Finding the pressure at which Al2Cu (I4/mmm) reached a chosen mean nearest-neighbour distance

For Al2Cu (I4/mmm), the pressure was varied to bring the mean nearest-neighbour distance to 2.566 Å, within 0.003 Å. Each run was a PBEsol calculation in Quantum ESPRESSO 7.5. Calculations could be done only for the settings 0, 3, 6, 9 and 12 GPa, and no values between or beyond these were available.

The first setting tried was 0 GPa, and the result was 2.603 Å. At this point the value was too high. From physics, pressure usually brings the atoms closer together. Following this, 6 GPa was run next and gave 2.567 Å. As this was close enough to 2.566 Å, the search was finished.